At which biaxial strain in the (001) plane does AlP (zinc blende) have a mean nearest-neighbour distance of 2.3710 Å? A deviation of up to 0.0010 Å is accepted. The search uses PBE calculations run in VASP. Runs are possible only at the following settings: -1.6, -0.8, 0, +0.8 and +1.6 %.

The first run is made at 0 %. It gives 2.3840 Å.

The current value is too high. It is known that stretching a crystal usually moves its atoms apart. The next setting is chosen on that basis. The run uses -0.8 %. It gives 2.3774 Å.

A straight line through the last two runs reaches the target at about -1.58 %. The nearest available setting is -1.6 %. It gives 2.3710 Å.

This matches the target of 2.3710 Å closely enough. The search ends.